We want the biaxial strain in its plane at which LiBiCl4 (single layer) has a minimum direct gap of 4.02 eV, give or take 0.01 eV. To find it we run HSE06@PBE calculations with GPAW 26.7.0. All crystal structures had been relaxed with PBE before these calculations were run. We're limited here, because the only settings available for a run are -1.5, -0.75, 0, +0.75 and +1.5 %.

Beginning at 0 %, the result is 4.09 eV. That's above the target. Since one run can't tell us the direction, we add a run at +0.75 %, which gives 4.05 eV. From the last two runs, a straight line suggests about +1.31 %. So +1.5 % is next, being the nearest we have, and it comes out at 4.02 eV. So we have hit the target of 4.02 eV within the tolerance, and it took three runs in total.